**Exercise: tuning the minimum direct gap of AlInO3 (R3) through the biaxial strain in the (0001) plane**

Our target is a minimum direct gap of 4.39 eV for AlInO3 (R3), with a tolerance of 0.02 eV. The quantity to vary is the biaxial strain in the (0001) plane. Calculations are done with GLLB-SC in GPAW 26.7.0. The geometries used here come from an earlier relaxation with PBEsol. The calculations are limited to the settings 0, +0.75, +1.5 and +2.25 %.

At +0.75 %, the calculation gives 4.72 eV. This is too high. One run alone does not tell us which way to go, so we try +2.25 %. It gives 4.39 eV. This is within the tolerance. The search ends here.